A screen of crystals of space group P2 by formation energy

Among 11 crystals of space group P2, we seek one whose formation energy is -2.61 eV/atom within 0.10 eV/atom, calculating candidates one by one with PBEsol in Quantum ESPRESSO. The table gives the known mean atomic mass of every candidate.

```
candidate     mean atomic mass (u)
YScTa2O8                     51.98
ZrTiTa4Si12                  66.66
GeSn                         95.67
LaYTaNbO8                    52.47
HfNbVMoO8                    45.52
Hf2TiTaO8                    59.48
InCuW2O8                     56.17
ZrHfCoNi3Si4                 61.71
ZrHfTiGeO8                   43.18
Hf2TiNbO8                    52.15
Hf2TiVO8                     48.65
```

For crystals of space group P2, earlier results link a higher mean atomic mass with a higher formation energy in most cases, which indicates where to look next. Calculation starts with ZrTiTa4Si12, whose formation energy comes out at -0.62 eV/atom. With the result above the target, the search moves to a lower mean atomic mass and takes ZrHfTiGeO8 (43.18 u), which gives -2.95 eV/atom. Following a straight line through the two latest results, the target lies at a mean atomic mass near 46.61 u, so HfNbVMoO8 (45.52 u), the nearest remaining candidate, is tried and gives -2.56 eV/atom. With this result the crystal sought is found, and no further candidates are examined.